Aim: to find which of 12 crystals that contain selenium has a band gap of 1.3 eV, within 0.1 eV. The band gap is calculated with LDA in GPAW, one candidate at a time.

The mean nearest-neighbour distance of each candidate is known from earlier calculations and is listed below.

```
candidate    structure  mean nearest-neighbour distance (Å)
AgAuHgSiSe4        I-4                                2.409
GaCu2BSe4          I-4                                2.181
GeSeS               Pc                                2.269
ZnAlCuSe3           Cm                                2.364
BeCdSeS           P3m1                                2.213
AlInSe3       P6_3/mmc                                2.530
SiSe2           P3_221                                2.290
AlTlSe2         I4/mcm                                2.585
Mg3SeS2           P3m1                                2.439
GeSe2           P3_221                                2.376
NaNbSe2       P6_3/mmc                                2.657
ZnHgSe2            R3m                                2.466
```

For crystals that contain selenium, previous results show that the band gap is mostly smaller where the mean nearest-neighbour distance is larger. The next candidate is chosen with this in mind.

First to be calculated is NaNbSe2, with 0.5 eV.

This is too low, so a crystal with a smaller mean nearest-neighbour distance is taken next: ZnHgSe2, with 2.466 Å. It gives 0.0 eV.

The result for ZnHgSe2 moved away from the target, contrary to the working rule, so the mean nearest-neighbour distance is not all that counts. The search continues. Since the value lies below the target, BeCdSeS is chosen for its smaller mean nearest-neighbour distance of 2.213 Å. Its result is 1.8 eV.

Joining the two latest results by a straight line places the target near a mean nearest-neighbour distance of 2.283 Å. SiSe2, with 2.290 Å, is the nearest remaining candidate and yields 1.3 eV.

This crystal is therefore the one sought, and no further candidates are examined.